Strain along [100] under uniaxial stress as a means of setting the volume per atom of TiTeSe2 (Pm)

At which strain along [100] under uniaxial stress does the volume per atom of TiTeSe2 (Pm) reach 23.573 Å³, within 0.030 Å³? This was determined by r2SCAN+D3(BJ) calculations in GPAW. The setting may take the values 0, +1.2, +2.4 and +3.6 % and no others.

Starting at +1.2 %, the calculation returns 23.201 Å³. The result up to this point is too low. Given that stretching a crystal usually gives it more volume, the setting +3.6 % is taken next, and it gives 23.591 Å³. This agrees with the target of 23.573 Å³ within the tolerance, and the search ends after two runs.